## Search of crystals that contain titanium for a target formation energy

Objective: identify which of 9 crystals that contain titanium has a formation energy of −3.1678 eV/atom, within 0.1000 eV/atom. The formation energy is calculated with r2SCAN in VASP 6.6.1, one candidate at a time. Candidate mean nearest-neighbour distances from earlier calculations are tabulated below.

```
candidate          mean nearest-neighbour distance (Å)
ZrTiSi4 (C2/m)                                  2.5148
Ti4VCN4 (Immm)                                  2.1037
TiSi2O6 (C2)                                    1.6402
SrCaTi2O6 (P4mm)                                2.0753
ZrTiMo2Si4 (Pmm2)                               2.5432
Zr2HfTiS8 (C2/m)                                2.4938
TiMoCN (P4/mmm)                                 2.1435
TiTa2W2C5 (Imm2)                                2.1856
TiNb3O8 (Immm)                                  1.9780
```

Within crystals that contain titanium, earlier results link a larger mean nearest-neighbour distance to a higher formation energy in most cases. The selection relies on this.

1. Candidate 1: Zr2HfTiS8. Result: −1.7222 eV/atom.
2. The result is above the target, so the next candidate has a smaller mean nearest-neighbour distance: TiMoCN, at 2.1435 Å. It gives −0.7707 eV/atom.
3. The result for TiMoCN moved away from the target, contrary to the rule of thumb. The mean nearest-neighbour distance is therefore not the only factor. The search continues. To bring the value down, a crystal with a smaller mean nearest-neighbour distance is taken: TiSi2O6, at 1.6402 Å. Its result is −3.1037 eV/atom.

This crystal meets the target of −3.1678 eV/atom within tolerance. The search ends after three runs.